## Biaxial strain in the (001) plane and the mean nearest-neighbour distance of Si (diamond)

Goal: find the biaxial strain in the (001) plane at which the mean nearest-neighbour distance of Si (diamond) reaches 2.3469 Å, within 0.0020 Å. Calculations with r2SCAN in VASP are used to answer this. Available settings for the runs: -1, 0, +1 and +2 %, and no others.

First run at 0 %: 2.3554 Å. With the value too high and the fact that stretching a crystal usually moves its atoms apart, -1 % is the next setting to run. It yields 2.3455 Å. Close enough to 2.3469 Å. Done after two runs. For the record, interpolating between the runs puts exactly 2.3469 Å near -0.86 %.